Goal: the pressure where BN (wurtzite)'s minimum direct gap comes to 8.27 eV, within 0.01 eV. Calculations are done with LDA in FLEUR. Relaxation of the structures was done earlier, with PBEsol. We can run the calculation at 0, 3, 6 and 9 GPa only.

At 6 GPa, the first run gives 8.24 eV.

This is below the target. With only one run, the direction is unclear. So we also run at 9 GPa. The result is 8.27 eV. This is within the tolerance. The search ends.